### A search of crystals that contain silicon for a specified effective hole mass

Which of 12 crystals that contain silicon has an effective hole mass of 0.5 mₑ, within 0.1 mₑ? We calculated the effective hole mass with WC in SIESTA 5.4.2, one candidate at a time. All structures used here were relaxed beforehand with PBEsol. For each candidate, the minimum direct gap is already available from earlier calculations and is given in the table below.

| candidate | structure | minimum direct gap (eV) |
|---|---|---|
| Si2N2O | Cmc2_1 | 5.094 |
| SiP2O7 | P6_3/m | 6.066 |
| Zr2HfSiO8 | I-4 | 4.165 |
| SiGeO4 | I4_1md | 2.816 |
| HfSiC2 | P3m1 | 1.033 |
| MgSiN2 | Pna2_1 | 4.582 |
| ZrSiC2 | P3m1 | 0.645 |
| ZrSiO4 | I4_1/amd | 4.827 |
| Si3GeO8 | C2/m | 3.692 |
| Y2SiGeO7 | Cm | 4.477 |
| HfSi4C5 | R3m | 1.327 |
| Si3N4 | P6_3/m | 4.302 |

Earlier results for crystals that contain silicon show that those with a larger minimum direct gap mostly have a larger effective hole mass. This trend was used to guide the choice among the candidates.

The calculation for Si3GeO8, taken first, gives 1.3 mₑ. Since the result is too high, HfSi4C5, whose minimum direct gap is smaller at 1.327 eV, was calculated next, giving 0.7 mₑ. The value lies above the target. The next candidate, HfSiC2, has a smaller minimum direct gap of 1.033 eV and gives 0.7 mₑ. As the result exceeds the target, we turned to a crystal with a smaller minimum direct gap, namely ZrSiC2 (0.645 eV), which yields 0.5 mₑ. With the tolerance met, this crystal is identified as the one sought.